### Identifying a crystal with a prescribed effective electron mass among crystals that contain gallium

Among 11 crystals that contain gallium, one with an effective electron mass of 0.39 mₑ within 0.01 mₑ is sought. Candidates are calculated one after the other with RPBE using GPAW. Structural relaxation had been carried out beforehand with PBE, and the resulting structures were used without further change.

For each candidate, the minimum direct gap has been determined in previous calculations, as summarised in the table below.

| candidate | structure | minimum direct gap (eV) |
|---|---|---|
| AlGa3O6 | Cm | 2.6 |
| GaPO4 | P3_121 | 4.7 |
| Ga5AsP4 | Imm2 | 1.4 |
| AlGaInP3 | Cm | 1.6 |
| YAl2GaN4 | Cmmm | 2.1 |
| Al3Ga5N8 | Cm | 2.7 |
| GaInN2 | Cm | 0.4 |
| Ga3As2P | P3m1 | 0.7 |
| Sc2GaN3 | Immm | 1.8 |
| GaCuPCl | R3m | 1.5 |
| Li2Ga2SiGe3O12 | P1 | 3.3 |

For crystals that contain gallium, previous results suggest that the minimum direct gap and the effective electron mass tend to rise together: those with a larger minimum direct gap mostly have a larger effective electron mass. This serves as a guide in the present search. The first candidate is GaInN2, with an effective electron mass of 0.06 mₑ. The result is below the target, which points to a crystal with a larger minimum direct gap. For Li2Ga2SiGe3O12, with a minimum direct gap of 3.3 eV, the value obtained is 0.38 mₑ. As this value is within the tolerance of the target, the search is concluded, and this crystal is the one sought.